### The minimum direct gap of crystals that contain zirconium and the search for a match

Can one of 12 crystals that contain zirconium reach a minimum direct gap of 0.73 eV? A match within 0.10 eV counts. We test candidates one after another with vdW-DF-cx, run in SIESTA. For each candidate, the volume per atom comes from earlier calculations. They are listed here.

```
candidate	structure	volume per atom (Å³)
ZrS2	P4_2/nmc	20.33
ZrHfO4	I4_1/a	11.13
Ba3ZrHf2O9	Cmmm	14.63
ZrSn2Pb3O9	Pmm2	14.30
ZrHfPb2O6	I4mm	14.34
ZrBN2Cl	I-4m2	13.67
ZrHfO4	P2_1/c	12.66
ZrSe2	P4_2/nmc	23.87
ZrTiPb2O6	R3m	13.35
ZrHfS4	P2_1/m	19.67
ZrO2	I4_1/amd	14.33
ZrZn4Si2GeN8	P1	11.48
```

Among crystals that contain zirconium, a larger volume per atom mostly goes with a smaller minimum direct gap, according to earlier results. The search uses this to pick the next candidate.

For ZrTiPb2O6, the first candidate, the minimum direct gap is 2.64 eV. Too high. ZrHfS4 has a larger volume per atom, namely 19.67 Å³, so it comes next. It gives 0.93 eV. Fitting a straight line to the last two results gives a volume per atom of about 20.41 Å³. So ZrS2 is next, at 20.33 Å³. Its result is 0.80 eV. That is close enough to 0.73 eV. The search among the crystals ends here.